We have 10 crystals of three elements and want one with a longitudinal speed of sound of 4.691 km/s, give or take 0.100 km/s. Each candidate gets its own PET-OMat-S calculation in UPET 0.3.1. The following table collects the mean nearest-neighbour distance of each candidate, as known from earlier calculations.

| candidate | structure | mean nearest-neighbour distance (Å) |
|---|---|---|
| In2TeS | R-3m | 2.9560 |
| SrZn3Ga | I4mm | 2.7501 |
| Ge3SeS2 | P-3m1 | 2.7439 |
| ErTiC4 | Pmmm | 1.8545 |
| TiMoSe2 | P-3m1 | 2.5849 |
| Al3Rh2Ir | C2/m | 2.5949 |
| AlFe2Re | Heusler | 2.5222 |
| GePb3C2 | Cm | 2.4095 |
| Al3CuAg | P3m1 | 2.5257 |
| RuW3N4 | P3m1 | 2.0114 |

Among crystals of three elements, a larger mean nearest-neighbour distance mostly goes with a lower longitudinal speed of sound, according to earlier results. The search uses this to pick its next candidate. In2TeS goes first, with a longitudinal speed of sound of 3.255 km/s. That is too low, so we pick a crystal with a smaller mean nearest-neighbour distance: AlFe2Re, with 2.5222 Å. It gives 5.384 km/s. A linear estimate places the target at a mean nearest-neighbour distance of about 2.6634 Å. The candidate nearest to that is Al3Rh2Ir, at 2.5949 Å, and it gives 5.784 km/s. The value for Al3Rh2Ir moves the wrong way. Other factors besides the mean nearest-neighbour distance are at work, so we keep searching. To bring the value down, we try SrZn3Ga, with a mean nearest-neighbour distance of 2.7501 Å, which is larger. It returns 3.562 km/s. A linear estimate from the last two results points to a mean nearest-neighbour distance near 2.6712 Å. The closest candidate left is Ge3SeS2, at 2.7439 Å, which yields 4.657 km/s. This crystal fits the target, and the search finishes after five runs.